The aim is to identify, among 10 films that contain indium, one whose electron affinity equals 4.60 eV within 0.06 eV. Each candidate is calculated separately in VASP using HSE06. The crystal structures had been relaxed with PBEsol before these calculations were performed.

The table below shows the band gap of each candidate, as obtained in earlier calculations.

```
candidate,crystal structure,film,band gap (eV)
ScGa2InN4(11-20),P3m1,8.4 Å,2.40
In2IBr(010),Amm2,11.6 Å,1.73
InAlSb2(11-20),R3m,6.7 Å,0.55
Ga2InSb2P(100),I-4m2,8.5 Å,0.85
ZrInAgTe3(010),P2_1/m,8.2 Å,1.13
AlInP2(11-20),P3m1,8.0 Å,2.46
AlIn2Sb2As(11-20),P3m1,6.6 Å,0.68
Sc2Al5In3N10(11-20),–,"8 Å, Sc at the surface",2.71
InAlN2(110),I-42d,10.0 Å,2.14
Ga4InP5(11-20),R3m,5.9 Å,1.04
```

Among films that contain indium, earlier results indicate that a larger band gap mostly goes with a smaller electron affinity. The choice of candidates follows this trend.

Calculated first, AlInP2(11-20) gives an electron affinity of 3.56 eV. Too low. The search turns to ZrInAgTe3(010), whose band gap of 1.13 eV is smaller, and finds 4.13 eV. This lies below the target. With its smaller band gap of 0.68 eV, AlIn2Sb2As(11-20) is calculated next and gives 4.50 eV. Linear estimation from the two latest results points to a band gap near 0.56 eV. The remaining candidate closest to this is InAlSb2(11-20) (0.55 eV), for which the result is 4.57 eV. The result is within the tolerance, and the search ends with this crystal.